Among 10 crystals that contain tin, we seek one whose effective electron mass is 0.49 mₑ within 0.03 mₑ, calculating candidates one by one with LDA in VASP 6.6.1. The crystal structures had been relaxed beforehand with PBE. Earlier calculations provide the minimum direct gap of all candidates, as summarized below.

\begin{tabular}{lr}
\hline
candidate & minimum direct gap (eV) \\
\hline
CaZr2SnO6 (Pmm2) & 3.0 \\
Si3SnO8 (Fmm2) & 3.3 \\
Ge4SnTe4S (Cm) & 0.4 \\
SiGeSnO6 (P2) & 2.6 \\
TiSnPb2O6 (Pmm2) & 1.8 \\
WSnO5 (I4mm) & 2.0 \\
ZrHfSn2O8 (Cmm2) & 2.4 \\
SrSn2PbO6 (P4/mmm) & 1.8 \\
SnC (P6\_3mc) & 0.7 \\
HfSi2SnO8 (I-4m2) & 2.5 \\
\hline
\end{tabular}

For crystals that contain tin, earlier results link a larger minimum direct gap with a larger effective electron mass in most cases, which indicates where to look next.

The first candidate is SrSn2PbO6, with an effective electron mass of 0.21 mₑ. The next candidate, SiGeSnO6, has a larger minimum direct gap of 2.6 eV, chosen because the last result was too low. Its result is 0.47 mₑ. This is the crystal sought, and the search ends.